**Matching a wanted minimum direct gap within crystals that contain germanium**

The aim is to find which of 11 crystals that contain germanium has a minimum direct gap of 4.006 eV to within 0.100 eV. Candidates are taken one at a time and calculated with PBEsol in SIESTA 5.4.2. We took the structures as relaxed with r2SCAN and did not relax them again. For every candidate we already know the mean atomic mass, as listed below.

| candidate | structure | mean atomic mass (u) |
|---|---|---|
| SiGe | P2_1 | 50.36 |
| GeO2 | rutile | 34.88 |
| HfNiGe | half-Heusler | 103.27 |
| ZrSiGe2O8 | Cmmm | 32.71 |
| Mg2Ge2Sb3P | C2 | 73.77 |
| Sc2GeTe4 | I-4m2 | 96.13 |
| Mg4SiGeO8 | P3m1 | 23.28 |
| Hf2TiGeO8 | P2 | 50.46 |
| ZrSiGe2O6 | Pmm2 | 36.06 |
| Si6Ge3Sn3N16 | P1 | 34.52 |
| Hf2GeSnO8 | P2 | 56.36 |

In crystals that contain germanium, as earlier results show, the minimum direct gap mostly decreases as the mean atomic mass becomes higher. This served as our guide in the search.

The first candidate is SiGe, and its minimum direct gap comes out as 0.539 eV. To bring the value up, we take Mg4SiGeO8, which has a lower mean atomic mass (23.28 u). This gives 3.968 eV. That matches the target of 4.006 eV, and the search stops after two runs.